**Finding the biaxial strain in the (100) plane at which TiGeO4 (Cmmm) attains a chosen band gap**

This section concerns the biaxial strain in the (100) plane needed for the band gap of TiGeO4 (Cmmm) to reach 1.135 eV, within a tolerance of 0.010 eV. I ran PW91 calculations in GPAW at successive settings. Calculations can be carried out only at the following settings: -2, -1, 0, +1 and +2 %.

I began at +2 % and obtained 1.078 eV. My first run, at an end of the range of settings, fell short of the target. With every remaining setting on one side of it, I continued with 0 % and obtained 1.198 eV. The last two runs, joined by a straight line, point to about +1.1 %. At +1 %, the closest available setting, I obtained 1.139 eV. With this value inside the tolerance, I stopped the search after three runs in total.